The aim is to find the pressure at which the minimum direct gap of K2TeCl6 (Fm-3m) reaches 2.53 eV, within 0.01 eV. This is determined by calculations with PBEsol in Quantum ESPRESSO. Runs are restricted to the settings 0, 1, 2 and 4 GPa.

A first calculation at 0 GPa gives a value of 2.65 eV. At the limit of the range the value obtained was higher than required. The search therefore moves inward to 2 GPa, for which the calculation gives 2.53 eV. As this is within the tolerance of the target value, no further runs were made. The search required two runs.